## Finding a crystal with a wanted density among crystals that contain silicon

Which of the 12 crystals that contain silicon reaches a density of 4.46 g/cm³, within 0.10 g/cm³? We answer this by calculating candidates one at a time with r2SCAN in VASP 6.6.1.

For each candidate we already know the mean atomic mass, as shown below.

```
candidate	structure	mean atomic mass (u)
TiSiSnO6	P1	32.30
Si2SnN4	P2_1/m	32.99
CaSiO3	R-3c	23.23
Si3Ge	Pmm2	39.22
Ti2V2Si3Ge	Pmmm	44.31
Si2GeP4	P2_1/m	36.10
Si5GeC4	Imm2	26.11
Si3Sn2C3	Pm	44.71
Ti4Ni3PtSi4	Pm	56.25
Zr10AlGaSi6	P-31m	65.41
TiSi4C5	I-4m2	22.03
CdCu2SiTe4	I-4	97.25
```

Within crystals that contain silicon, earlier results link a higher mean atomic mass to a higher density in most cases. This relation shapes the choice of candidates.

The search begins with Si2GeP4, with a density of 2.71 g/cm³.

Too low. We therefore moved to a higher mean atomic mass and took Zr10AlGaSi6, with 65.41 u. It yields 5.86 g/cm³.

The last two results define a straight line that reaches the target at a mean atomic mass of about 52.38 u. Among those left, Ti4Ni3PtSi4 is closest (56.25 u), and its result is 6.95 g/cm³.

The result for Ti4Ni3PtSi4 moved away from the target, against the rule of thumb, so the mean atomic mass is not all that counts. Since the value is too high, we picked Si3Ge, which has a lower mean atomic mass of 39.22 u. The result is 3.14 g/cm³.

A straight line through the last two results puts the target at a mean atomic mass of about 45.12 u. Of the remaining candidates, Si3Sn2C3 (44.71 u) comes nearest, and it gives 4.37 g/cm³.

The result lies close enough to 4.46 g/cm³, which makes this crystal the one we wanted. The search ended after five runs.